An effective electron mass of 0.224 mₑ, within 0.010 mₑ, is the target for a search among 12 crystals of three elements. The calculations use PBE in VASP, one candidate after another. The band gap of each candidate is known from earlier calculations and is listed below.

```
candidate,structure,band gap (eV)
Na4I3Cl,Pm-3m,3.79
BaSrO2,R-3m,2.59
NaAu3Se2,P-3m1,0.85
ZrGeO4,Cmmm,1.30
SiPN3,Amm2,1.29
CsAgF2,P4/mmm,1.53
CaTiO3,cubic perovskite,1.86
K3SbS4,R3c,2.14
Al5P4N,R3m,0.58
Na2CO3,C2/m,3.86
Zn5CdO6,Pmm2,0.36
LiAg3Cl4,C2/m,1.49
```

For crystals of three elements, earlier results link a larger band gap to a larger effective electron mass in most cases. The choice of the next candidate follows this trend. The calculation for BaSrO2 comes first and yields 0.509 mₑ. To lower the result, a crystal with a smaller band gap is taken: Al5P4N (0.58 eV). Its result is 0.209 mₑ. A linear estimate from the last two results points to a band gap of about 0.68 eV. The closest remaining candidate is NaAu3Se2, at 0.85 eV, which gives 0.225 mₑ. This crystal meets the target of 0.224 mₑ within the tolerance and is the one that was looked for.